The task: find the biaxial strain in the (110) plane at which SrTiO3 (I4/mcm) has a density of 4.980 g/cm³, within 0.008 g/cm³. We use SevenNet-l3i5+D3(BJ) in SevenNet 0.13.0 for each run. The calculations can be done at -0.75, 0, +0.75 and +1.5 %. No other settings are available.

We start at 0 %. The result is 5.080 g/cm³. With the value too high, we look to what we know: stretching a crystal usually lowers its density. This points to +0.75 %, which gives 5.030 g/cm³. Draw a straight line through the last two results. It hits the target near +1.50 %. We run at +1.5 %, the closest setting we have, and get 4.980 g/cm³. That is within the tolerance, so the search stops here.